Goal: among 10 crystals that contain gallium, find one whose band gap is 1.39 eV, allowing 0.07 eV either way. We run PBE+D3(BJ) in GPAW 26.7.0 for one candidate at a time. We relaxed the structures with PBE first and then ran the calculations on them. The mean atomic mass is already known for every candidate, as listed below.

```
candidate      structure  mean atomic mass (u)
AlGa5Sb3P3            Cm                    69
AlGaSbAs            P3m1                    73
Al3Ga2InP6            Cm                    43
Al5GaAs6            P31m                    55
GaIn2AsP2           P3m1                    73
GaN          zinc blende                    42
Ga3In3As2P4           Cm                    69
GaCuO2               R3m                    41
Al2GaBN4            Ama2                    24
Al3GaIn2N6            Cm                    39
```

For crystals that contain gallium, earlier results suggest that the mean atomic mass and the band gap tend to move in opposite directions: a higher mean atomic mass mostly means a smaller band gap. That guides which candidate to try. First up is GaIn2AsP2, with a band gap of 0.25 eV. That is too low, so we pick a crystal with a lower mean atomic mass next: Al3Ga2InP6, whose mean atomic mass is 43 u. It gives 1.56 eV. That is too high, so we pick a crystal with a higher mean atomic mass next: Al5GaAs6, whose mean atomic mass is 55 u. It gives 1.36 eV. This is close enough to the target of 1.39 eV, so the search ends with this crystal after three runs.